# The lattice parameter a of HfO2 (P4_2/nmc) as a function of pressure: locating a target value

The question is at which pressure the lattice parameter a of HfO2 (P4_2/nmc) reaches 3.5295 Å, within 0.0020 Å. We answer it with PBEsol calculations in VASP. The runs can only be carried out at the following settings: 0, 2.5, 5 and 7.5 GPa.

We start at 0 GPa and obtain 3.5522 Å. Known from physics: pressure usually shortens the lattice parameters. With the current value too high, the search moves to 5 GPa and obtains 3.5305 Å. The result is within the tolerance, which completes the search. In total we made two runs.